# Finding the biaxial strain in the (001) plane that gives HfSnSeS3 (Cm) a set density

At which biaxial strain in the (001) plane does the density of HfSnSeS3 (Cm) reach 5.75 g/cm³, within 0.02 g/cm³? PBE+D3(BJ) calculations in VASP 6.6.1 answer this. Calculations are limited to the settings -2, -1, 0, +1 and +2 %.

The run at -2 % comes first and returns 5.83 g/cm³. So far the result is too high, and stretching a crystal usually lowers its density. The search therefore moves to -1 % and obtains 5.75 g/cm³. That meets the target 5.75 g/cm³ within the tolerance. Search complete after two runs.